11 crystals that contain oxygen are candidates. Target Young's modulus: 140.41 GPa, within 5.00 GPa. Each is calculated in turn with MACE-MPA-0 in MACE.

The volume per atom of each candidate is known from earlier calculations.

```
candidate           volume per atom (Å³)
Ba2LiBrO6 (Fm-3m)                   13.6
RbKNb2O6 (Pma2)                     16.7
MgGa2O4 (R3m)                       10.6
Sr2ZrSnO6 (Fm-3m)                   14.3
LiInO2 (P-6m2)                      12.8
CuSnO2 (I4mm)                       16.2
Zn3SiO5 (P4/nmm)                    11.0
Mn4C3O (R-3m)                        9.4
Ba2LaAg5O6 (C2/m)                   17.6
Sr2GaAgO4 (P4/mmm)                  15.9
MgCo5O6 (Cm)                        12.4
```

In earlier results for crystals that contain oxygen, the Young's modulus is mostly lower when the volume per atom is larger. This is used to pick candidates.

The first candidate, CuSnO2, gives 84.68 GPa.

The value lies below the target, and a candidate with a smaller volume per atom is taken: Ba2LiBrO6 (13.6 Å³), which gives 110.78 GPa.

Linear estimate from the last two results: volume per atom about 10.6 Å³. Closest remaining is MgGa2O4, at 10.6 Å³, giving 193.10 GPa.

By a straight line through the last two points, the target lies near 12.5 Å³ in volume per atom. MgCo5O6 (12.4 Å³) is nearest and gives 141.55 GPa.

That meets the target. The search ends with this crystal after four runs.